At which pressure does the minimum direct gap of Al3InN4 (P3m1) reach 1.41 eV, within 0.01 eV? This section answers the question with PBEsol calculations in VASP. The runs can only be made at the following settings: 0, 5, 10 and 15 GPa.

A first calculation at 0 GPa yields 1.38 eV. The first run used a setting at one end of the range, and its value came out too low. Only settings on one side remain, so the next run uses 5 GPa. It gives 1.43 eV. Since 0 GPa and 5 GPa are neighbours and their results bracket 1.41 eV without either being close enough, no setting satisfies the tolerance. We report 5 GPa as the closest, with 1.43 eV, and note that linear interpolation gives about 3.0 GPa for the target.